We look for the thickness of a film with (110) faces that brings the minimum direct gap of MgO (rock salt) to 2.079 eV, within 0.010 eV, using PBE calculations in VASP 6.6.1. The accessible settings are limited to 4.5, 9, 13.5 and 18 Å.

First run: 18 Å, giving 2.107 eV.
With the first run at the edge of the range already too high, the remaining candidates all lie on one side. The next is 9 Å, with 1.998 eV.
The target lies between the results at 9 Å and 18 Å, so the next run is at 13.5 Å. It gives 2.076 eV.
The result is close enough to 2.079 eV, and the search is complete after three runs.